### Selecting from crystals of four elements by maximum zone-centre phonon frequency without LO shift

Which of 15 crystals of four elements has a maximum zone-centre phonon frequency without LO shift of 1588 cm⁻¹, within 50 cm⁻¹? To answer this, we calculate the maximum zone-centre phonon frequency without LO shift with SevenNet-0 in SevenNet, one candidate at a time. Earlier calculations already give the volume per atom of each candidate, as listed in the table below.

```
candidate,structure,volume per atom (Å³)
KGaSO,Pmm2,21.216
CaMg2CdTe4,Cm,37.466
Au2PdPbO4,I-4m2,14.702
CdSn4Te4S,R3m,30.100
K3NaW2O6,P-3,21.054
NaSn2HO5,Cm,13.724
ScAl4GaN6,P3m1,11.429
Y2CuPSe2,I-4m2,29.183
Ni2Pt2SiGe3,Pm,14.903
TiSiN2O,Cc,14.500
NaLaTi2O6,I-42m,11.780
NaLiTa2O6,P4/mmm,12.545
BaCdFeH6,F-43m,11.034
Zn4TeSe2S,P3m1,24.209
NbSi2BiO8,I-4m2,11.957
```

The choice is guided by earlier results for crystals of four elements. In these, a larger volume per atom mostly comes with a lower maximum zone-centre phonon frequency without LO shift.

1. The first candidate is KGaSO, with a maximum zone-centre phonon frequency without LO shift of 409 cm⁻¹.
2. As the value falls short of the target, a crystal with a smaller volume per atom is chosen next. This is ScAl4GaN6, at 11.429 Å³, and the result is 795 cm⁻¹.
3. Below the target: a smaller volume per atom is needed, and BaCdFeH6, at 11.034 Å³, gives 1606 cm⁻¹.

Since the result lies within the tolerance of the target, this is the crystal we were searching for.